Here is the question. At which pressure does the mean nearest-neighbour distance of Ga2Se3 (R-3c) reach 2.5291 Å, within 0.0010 Å? We answer it with PBEsol calculations in GPAW. Nothing between the listed points is computed. The available settings are 0, 0.5, 1 and 2 GPa.

Start with 0 GPa. The value comes out at 2.5349 Å.

The value came out too high. What we know is that pressure usually brings the atoms closer together. So 1 GPa is the sensible next step. It gives 2.5237 Å.

A linear estimate from the last two points puts the target near 0.52 GPa. We run at 0.5 GPa, the closest available setting. That gives 2.5292 Å.

That is close enough to the target. The search took three runs.